## Search among films that contain niobium for a prescribed surface energy

Which of 14 films that contain niobium has a surface energy of 1.884 J/m² within 0.080 J/m²? To answer this, the surface energy was calculated candidate by candidate using PBEsol in VASP 6.6.1.

Earlier calculations give the following values of the mean nearest-neighbour distance for the candidates.

```
candidate         crystal structure    film  mean nearest-neighbour distance (Å)
TiNbRu2(110)                Heusler   4.4 Å                               2.5328
NbVO4(100)                    I-4m2   7.7 Å                               1.8989
NbSiC2(11-20)                   R3m   6.4 Å                               1.8873
ZrTiNbN3(110)                  I4mm   4.4 Å                               2.1082
NbInO4(001)                    P2/c   5.1 Å                               1.9051
NaNbO3(11-20)                   R3c   5.5 Å                               1.9698
NbCoSn(110)            half-Heusler   4.2 Å                               2.3801
Ti2Ta2Nb2C3(001)               C2/m  14.5 Å                               2.1210
TiNbC2(110)                  P4/mmm   8.8 Å                               2.1177
TiTaNbC3(110)                  I4mm   6.6 Å                               2.1224
NbC(001)                  rock salt  17.8 Å                               2.1855
NbW4(010)                      Fmmm   9.0 Å                               2.6919
TaNbW2Si8(010)                 Cmm2  12.0 Å                               2.5460
HfTaNbC3(010)                  Imm2   4.5 Å                               2.1581
```

The choice of candidates relied on earlier results for films that contain niobium, in which the surface energy is mostly higher where the mean nearest-neighbour distance is larger.

The calculation for Ti2Ta2Nb2C3(001), taken first, yields 2.694 J/m². This is above the target, so a crystal with a smaller mean nearest-neighbour distance was chosen next: NbSiC2(11-20), whose mean nearest-neighbour distance is 1.8873 Å. It gives 1.938 J/m². This crystal is the one sought, and the search ends after two runs.